Search over pressure for a prescribed lattice parameter a of Mg7ZnO8 (P2/m)

To identify the pressure giving a lattice parameter a of 5.199 Å (tolerance 0.002 Å) for Mg7ZnO8 (P2/m), we performed PBE calculations in VASP at several settings. Runs are available at 0, 1.5, 3 and 4.5 GPa and at no other settings.

A calculation at 0 GPa gives a value of 5.214 Å. The value obtained so far is too high. Since pressure usually shortens the lattice parameters, the next run was made at 1.5 GPa, which gives 5.198 Å. As this falls within the tolerance, the search stops, having taken two runs in total.